Screening films with (010) faces for a target surface energy

The question is which of 8 films with (010) faces has a surface energy of 0.34 J/m², within 0.02 J/m². I calculate the surface energy with RPBE in SIESTA, one candidate at a time. Here is the mean nearest-neighbour distance for each candidate, as known from earlier calculations.

| candidate | crystal structure | film | mean nearest-neighbour distance (Å) |
|---|---|---|---|
| CuAuSn8(010) | C222 | 11.8 Å | 2.84 |
| PtOsO4(010) | Cmmm | 9.7 Å | 1.99 |
| Ta2O5(010) | Cmmm | 6.6 Å | 1.95 |
| In3AsP2(010) | Imm2 | 19.2 Å | 2.62 |
| NiCu4Ag(010) | Cm | 5.5 Å | 2.56 |
| Ga3SbP2(010) | Imm2 | 18.2 Å | 2.47 |
| HfWO4(010) | Cmmm | 10.5 Å | 2.01 |
| GaIn2Sb2As(010) | Imm2 | 20.2 Å | 2.71 |

Earlier results for films with (010) faces show that those with a larger mean nearest-neighbour distance mostly have a lower surface energy, and I use that to guide the choice.

I start with HfWO4(010), which gives 0.71 J/m². Since the result lies above the target, I pick Ga3SbP2(010), whose mean nearest-neighbour distance is larger at 2.47 Å. It gives 0.65 J/m². Too high, so I move to a larger mean nearest-neighbour distance. CuAuSn8(010) has 2.84 Å and comes out at 0.30 J/m². From the last two results, a straight line gives about 2.80 Å for the mean nearest-neighbour distance. I take GaIn2Sb2As(010) (2.71 Å), the nearest candidate left, and get 0.33 J/m². That is within the tolerance, so this is the crystal the search was for.